Finding the share of P replaced by As that gives Ni2P (P-62m) its wanted lattice parameter c

The task: find the share of P replaced by As that gives Ni2P (P-62m) a lattice parameter c of 3.3811 Å, within 0.0060 Å. We use PW91 in VASP. The available runs use 0, 33.3, 66.7 and 100 %, and nothing lies in between.

Starting at 66.7 %, we find 3.4990 Å. Too high, and with only one run we cannot yet choose a direction. At 0 %, the second run yields 3.3836 Å. The search ends here, since the result matches 3.3811 Å within the tolerance.